The aim was to find, among 13 crystals of space group R3, a crystal whose band gap equals 3.25 eV to within 0.20 eV. Each candidate was calculated in turn using revPBE in SIESTA. The geometries were taken from earlier relaxations performed with PBE. The candidates and their known mean atomic masses are listed in the table below.

\begin{tabular}{lr}
\hline
candidate & mean atomic mass (u) \\
\hline
MnFeSb2O6 & 45 \\
ScAlGa2O6 & 31 \\
MnIn2FeO6 & 44 \\
MgZnSn2O6 & 42 \\
MgZnGe2O6 & 33 \\
YMnO3 & 38 \\
MgZnSi2O6 & 24 \\
TiV2RuO6 & 35 \\
NaLiTa2O6 & 49 \\
MnFeBi2O6 & 62 \\
AlFe2BiO6 & 44 \\
ScAl3O6 & 22 \\
NaLiNb2O6 & 31 \\
\hline
\end{tabular}

In previous work on crystals of space group R3, crystals with a higher mean atomic mass were found for the most part to have a smaller band gap. This observation informed the order in which candidates were examined.

We began with MnIn2FeO6, for which the band gap was calculated to be 0.00 eV. To raise the value, a candidate with a lower mean atomic mass was selected. MgZnSi2O6, with 24 u, gave 4.51 eV. To lower the value, a candidate with a higher mean atomic mass was selected. NaLiNb2O6, with 31 u, gave 3.20 eV. This crystal thus satisfies the target of 3.25 eV and concludes the search.